This search looks for the strain along [0001] under uniaxial stress that brings the density of Ga5InAsP5 (P3m1) to 4.344 g/cm³ within 0.004 g/cm³. All runs use PBE in the unnamed code. At present, the calculations can be carried out at -1, 0, +1 and +2 % only.

The first run, at +2 %, gives 4.260 g/cm³.

So far the result is too low. It is known that stretching a crystal usually lowers its density. Following this, the search moves to 0 % and obtains 4.315 g/cm³.

From the last two runs, a straight line puts the target at about -1.1 %. Closest to that is -1 %, with a result of 4.342 g/cm³.

Here the result falls within the tolerance around the target 4.344 g/cm³, and the search ends.

All of the runs mentioned above appear in the following table, in the order they were carried out.

| strain (%) | density (g/cm³) |
|---|---|
| 2 | 4.260 |
| 0 | 4.315 |
| -1 | 4.342 |